Finding the biaxial strain in the (0001) plane that gives HfTiNi2O6 (R3) a target density

This brief looks for the biaxial strain in the (0001) plane at which HfTiNi2O6 (R3) has a density of 7.10 g/cm³, to within 0.01 g/cm³. The calculations use PBEsol and are run with Quantum ESPRESSO 7.5. For reference, the available settings are -1.6, -0.8, 0, +0.8 and +1.6 %, and no others.

Starting at −1.6 %, the calculation gives 7.14 g/cm³. The value so far is too high. Since stretching a crystal usually lowers its density, the next run moves to 0 %, which gives 7.02 g/cm³. A linear estimate from the last two runs puts the target near −1.07 %. The closest setting that can be used is −0.8 %, and it gives 7.08 g/cm³. Neither −1.6 % nor −0.8 % gives a result within the tolerance, although the target of 7.10 g/cm³ lies between them and they are neighbours. The closer of the two is −0.8 %, at 7.08 g/cm³. Linear interpolation puts the target at about −1.07 %.